This memo sets out a search for the biaxial strain in the (001) plane giving SiC7 (P-43m) a band gap of 2.350 eV within 0.030 eV, using PBEsol calculations in FLEUR MaX-R8.1. Relaxed structures from PBE served as the starting point for these calculations. For this study, calculations are possible at 0, +0.8, +1.6 and +2.4 % and at no other setting.

Starting at +1.6 %, the value obtained is 2.136 eV.

That is too low. To establish the direction, a second run at +0.8 % was made, giving 2.332 eV.

The result is within tolerance of the target of 2.350 eV, and the search closes here.